For InSe (C2/m), we look for the number of layers that brings the mean nearest-neighbour distance to 2.6672 Å, to within 0.0010 Å, using MACE-MPA-0+D3(BJ) calculations in MACE 0.3.16. For this, the options are 1, 2, 3 and 4 layers, with nothing outside that list.

At 3 layers, the first result is 2.6833 Å. This is too high, and the right direction is not yet known. At 2 layers, the second run gives 2.6785 Å. That moved in the right direction, though not far enough. Going on to 1 layer gives 2.6678 Å. This is close enough to 2.6672 Å, and the search ends.